For MnZnO2 (P3m1) I look for the biaxial strain in the (0001) plane that brings the density to 4.862 g/cm³ within 0.010 g/cm³. The runs are SevenNet-l3i5 calculations done in SevenNet. Only the settings -3, -1.5, 0 and +1.5 % are open to calculation.

A first calculation at 0 % yields 4.775 g/cm³.

Because stretching a crystal usually lowers its density, a value that is too low tells me which side to search. I choose -1.5 % and obtain 4.856 g/cm³. This result lies close enough to 4.862 g/cm³, and the search ends after two runs.